## Strain along [100] under uniaxial stress required for a given volume per atom of HfVRe (Imma)

For HfVRe (Imma), the strain along [100] under uniaxial stress is adjusted until the calculated volume per atom lies within 0.010 Å³ of 16.181 Å³. All runs use PBEsol in VASP 6.6.1. The set of permitted settings is restricted to -1, 0, +1 and +2 %.

The search begins at +1 %, where the value obtained is 16.267 Å³. The current result is too high, and stretching a crystal usually gives it more volume. The search therefore moves to -1 %. Result: 16.151 Å³.

With the target enclosed between the values at -1 % and +1 %, the next setting is 0 %, which lies between them. It yields 16.207 Å³. No available setting meets the tolerance. The target 16.181 Å³ lies between the results for -1 % and 0 %, which are neighbouring settings, but neither result is close enough. The closer of the two is 0 %, with 16.207 Å³. Linear interpolation between the two results reaches the target at about -0.5 %.